Target: a volume per atom of 14.32 Å³, within 0.50 Å³, among 12 crystals that contain germanium. Candidates are computed one by one using PBE+U in VASP 6.6.1. Known values of the mean atomic mass for the candidates:

```
candidate,mean atomic mass (u)
Li5FeGe2O8 (C2),22.7
Rb2Fe3Ge5O14 (P-1),38.6
Gd2Pd9Ge3 (C2/c),106.4
EuNi2Ge4 (Fddd),80.0
TlFeGeO4 (P2_13),56.7
K4CoGe2O7 (P-1),33.8
MnFe3GeO7 (P6_3),33.9
Gd3NiGe2 (Pnma),112.6
Eu3SiGe (Cmmm),111.3
EuNi2Ge3 (I4/mmm),81.2
MnCoGe2O6 (C2/c),35.5
Eu2TmZn4Ge4 (Immm),93.2
```

For crystals that contain germanium, earlier results mostly pair a higher mean atomic mass with a larger volume per atom, and this guides the search. We start with Li5FeGe2O8, which gives 11.56 Å³. Too low. Next is Rb2Fe3Ge5O14, with the higher mean atomic mass of 38.6 u, giving 14.35 Å³. That is within tolerance. This crystal is the one looked for, and the search ends.